### The density of FeNi6Pt (P4/mmm) as a function of strain along [110] under uniaxial stress

The question here: at what strain along [110] under uniaxial stress does the density of FeNi6Pt (P4/mmm) reach 10.568 g/cm³, within 0.006 g/cm³? We answer it with MACE-MPA-0 calculations in MACE. In this set of calculations, runs are possible at 0, +1, +2 and +3 % and nowhere in between.

We start at +2 % and get 10.603 g/cm³. The current value is too high. From physics, stretching a crystal usually lowers its density, so the search moves on to +3 %. The result is 10.566 g/cm³. That meets the target, so we stop after two runs. Interpolated between the runs, the setting for exactly 10.568 g/cm³ comes out near +2.95 %.